The density of crystals of space group Cm: a screening for a specified value

Calculations with PBE+D3(BJ) in VASP 6.6.1 are used to find which of 13 crystals of space group Cm has a density of 6.62 g/cm³ to within 0.10 g/cm³, treating one candidate at a time.

The following table lists the candidates with their previously known mean atomic mass.

| candidate | mean atomic mass (u) |
|---|---|
| ZrTiSn3Se10 | 85.7 |
| W2Mo2Se3S5 | 79.7 |
| HgSnSe2 | 119.3 |
| Ga8TeSe6S | 74.5 |
| W2Mo2SeS7 | 71.9 |
| Sn2TeSe2S | 92.5 |
| W2Mo2Se5S3 | 87.6 |
| Sb2As2Te3S3 | 87.2 |
| TaSbS4 | 71.8 |
| WSeS | 98.3 |
| NbW3Se5S3 | 94.6 |
| ZrHf2TeSe5 | 107.9 |
| TiWSe2S2 | 75.6 |

Among crystals of space group Cm, earlier results indicate that a higher mean atomic mass mostly goes with a higher density. The search uses this as a guide.

For HgSnSe2, the first candidate, the result is 7.53 g/cm³.

To bring the result down, a candidate with a lower mean atomic mass is needed. The next calculation is for ZrHf2TeSe5, with a mean atomic mass of 107.9 u, and gives 7.12 g/cm³.

A straight line through the last two results puts the target at a mean atomic mass of about 94.0 u. Of the remaining candidates, NbW3Se5S3 comes closest (94.6 u), and it gives 8.17 g/cm³.

Contrary to the rule of thumb, the calculation for NbW3Se5S3 moved the result away from the target. The mean atomic mass is thus not all that matters, and further candidates are examined. As the value is too high, a candidate with a lower mean atomic mass is selected, namely TiWSe2S2, with 75.6 u. Its result is 6.65 g/cm³.

This crystal is therefore the one sought, and the search ends here.